## Selection of crystals of four elements by effective electron mass

For 8 crystals of four elements, the effective electron mass is calculated successively with PBE in VASP until one is found with a value of 0.36 mₑ, within 0.03 mₑ. For each candidate the band gap is known from prior calculations, as set out below.

| candidate | structure | band gap (eV) |
|---|---|---|
| La2HfN2O2 | P-6m2 | 1.49 |
| YMg2PO6 | Cc | 3.65 |
| LaAl2SbO6 | R3 | 3.25 |
| Zr2HfSiO8 | Amm2 | 3.51 |
| ZrSn2Pb3O9 | Pmm2 | 1.52 |
| Mg2Al3InS8 | R-3m | 1.81 |
| Al5GaSb4As2 | Pm | 0.82 |
| MgZn3Cd2O6 | C2 | 0.55 |

Earlier results for crystals of four elements show that those with a larger band gap mostly have a larger effective electron mass, and this tendency guides the choice of candidates.

1. The first candidate is Zr2HfSiO8, and its effective electron mass comes out at 0.77 mₑ.
2. This result is too high, so a crystal with a smaller band gap is taken next: Mg2Al3InS8, whose band gap is 1.81 eV. It gives 0.35 mₑ.

This crystal is therefore the one sought, and the search concludes.